Target Young's modulus among crystals that contain indium

The aim was to find which of 10 crystals that contain indium had a Young's modulus of 204.4 GPa, within 9.0 GPa. The Young's modulus was calculated for one candidate at a time with SevenNet-l3i5+D3(BJ) in SevenNet. Each candidate's formation energy, known from previous calculations, is shown in the table below.

```
candidate      structure  formation energy (eV/atom)
AlGa2InSbAs3          Cm                       −0.22
AlGa2In3Se4S2         Cm                       −0.56
In4Se3S             P3m1                       −0.51
AlInCu2O4          P-3m1                       −1.53
YSc2In2N5           C2/m                       −1.15
YSc5In2N8            R3m                       −1.51
ScGa2InO6             R3                       −2.24
AlInO3               R32                       −2.29
ScGa2InO6          P-3m1                       −2.28
GaInSe2              R3m                       −0.50
```

Among crystals that contain indium, earlier results had shown that the Young's modulus was mostly lower where the formation energy was higher. The candidates were picked with this in mind. The calculation for GaInSe2, taken first, gave 32.5 GPa. Too low, so the search moved to a lower formation energy, choosing ScGa2InO6 (R3) at −2.24 eV/atom. It gave 183.2 GPa. Being too low, the result pointed to a lower formation energy. AlInO3 (−2.29 eV/atom) was calculated next and gave 228.3 GPa. This was too high, so a crystal with a higher formation energy came next: ScGa2InO6 (P-3m1), whose formation energy was −2.28 eV/atom. It gave 198.4 GPa. That result was within the tolerance, and the search among the crystals ended with this one.